Question: which strain along [100] under uniaxial stress brings the mean nearest-neighbour distance of Si3Ge (P2/m) to 2.3729 Å, within 0.0004 Å? Method: PBE in GPAW 26.7.0. Runs are available only at -1, -0.5, 0, +0.5 and +1 %.

The first run, at 0 %, gives 2.3784 Å. The value so far is too high. It is known that stretching a crystal usually moves its atoms apart. The next setting is therefore -1 %. It gives 2.3728 Å. That is within the allowed distance from 2.3729 Å. The search is complete.